Finding the biaxial strain in the (0001) plane that gives AlGaCu2O4 (P-3m1) the wanted minimum direct gap

This memo records a search for the biaxial strain in the (0001) plane at which AlGaCu2O4 (P-3m1) reaches a minimum direct gap of 2.324 eV, give or take 0.005 eV. All runs use LDA in CP2K 2026.2. The settings open to me are -0.8, 0, +0.8 and +1.6 %. Nothing in between can be run.

My first setting was 0 %, which gives 2.296 eV. This is below the target, but one run alone does not show the trend. The second run, at +0.8 %, gives 2.264 eV. From the last two runs, a linear estimate points to about -0.70 %, so I chose -0.8 % as the nearest available setting. It gives 2.324 eV. This is close enough to the target of 2.324 eV, and the search ends after three runs.